## Finding a crystal with a chosen maximum zone-centre phonon frequency without LO shift among crystals of the Cu3Au type

The task is to find, among 14 crystals of the Cu3Au type, one whose maximum zone-centre phonon frequency without LO shift is 153 cm⁻¹ to within 7 cm⁻¹. Each candidate is calculated in turn with AM05 in SIESTA. The following table gives the volume per atom for each candidate, as obtained in earlier calculations.

```
candidate	volume per atom (Å³)
ZnAl3	15.4
NaSn3	26.0
LaPb3	29.8
NbCo3	11.6
Zr3Ag	20.6
YSn3	25.2
Cu3Ag	12.7
BaPb3	32.7
Ni3Ge	11.0
ZnPt3	14.5
CaPb3	29.6
LaIn3	26.3
Fe3Pt	12.3
NaCd3	21.9
```

Earlier results for crystals of the Cu3Au type suggest a trend: a larger volume per atom usually comes with a lower maximum zone-centre phonon frequency without LO shift. The choice of candidates follows this trend. We start with ZnPt3. Its maximum zone-centre phonon frequency without LO shift is 206 cm⁻¹. To bring the result down, we pick a crystal with a larger volume per atom, namely NaCd3 at 21.9 Å³. The calculation gives 219 cm⁻¹. The result for NaCd3 moved away from the target, against the rule of thumb. So volume per atom is not all that counts, and we carry on with the search. Since we are above the target, we move to a larger volume per atom. The candidate is LaPb3 (29.8 Å³), and it gives 115 cm⁻¹. Drawing a straight line through the two latest results, we expect the target at a volume per atom of about 26.9 Å³. We take LaIn3, at 26.3 Å³, and obtain 141 cm⁻¹. A linear estimate from the last two results points to a volume per atom near 24.7 Å³. The closest remaining candidate is YSn3 (25.2 Å³), which gives 153 cm⁻¹. This crystal is the one we were looking for, since its result lies within the tolerance of the target.